The lattice parameter b of TaNbP2 (Pmm2) was to be brought to 3.2844 Å, within 0.0200 Å, by choice of the share of P replaced by C. The runs used PBE in GPAW. No runs were possible between or beyond the listed settings, which were 0, 12.5, 62.5, 87.5 and 100 %.

The first run, at 62.5 %, gave 3.0915 Å. The value was too low. With only one run, the direction was unknown, so a second run followed at 100 %, giving 2.8770 Å. The last two runs, joined by a straight line, met the target near 29 %. The next run used 12.5 %, as near as was available, and gave 3.2873 Å. This was close enough to 3.2844 Å, and the search was closed after three runs.

The following table lists the runs in the order they were made.

| share replaced (%) | b (Å) |
|---|---|
| 62.5 | 3.0915 |
| 100 | 2.8770 |
| 12.5 | 3.2873 |